This study identifies, by calculation, the pressure required for the volume per atom of TiRu (CsCl type) to equal 13.748 Å³ within 0.010 Å³. All runs use LDA as implemented in VASP. No settings other than 0, 1.5, 3 and 4.5 GPa were included in the calculations.

Starting at 0 GPa, we obtain 13.824 Å³. The present value is too high. Because pressure lowers the volume per atom, the appropriate next setting is 3 GPa, and this yields 13.666 Å³.

From a linear estimate through the last two points, the target should lie at roughly 1.4 GPa. At 1.5 GPa, the closest available setting, we obtain 13.744 Å³. The result agrees with 13.748 Å³ to within the tolerance, so the search ends here, after three runs in total.